## Biaxial strain in the (001) plane as a means of setting the density of IrMoO5 (Amm2)

The question addressed here is what biaxial strain in the (001) plane gives IrMoO5 (Amm2) a density of 6.46 g/cm³, within 0.03 g/cm³. It is answered by a sequence of r2SCAN calculations in VASP 6.6.1. Calculations are available only at the following settings: -2.4, -1.2, 0, +1.2 and +2.4 %.

The initial setting is 0 %, and the corresponding result is 6.69 g/cm³.

So far the result is too high. It is known that stretching a crystal usually lowers its density. The search therefore moves to +2.4 %, which yields 6.44 g/cm³.

This value meets the target of 6.46 g/cm³ within the tolerance, which concludes the search.

If the runs are interpolated, a value of precisely 6.46 g/cm³ corresponds to a setting of approximately +2.21 %.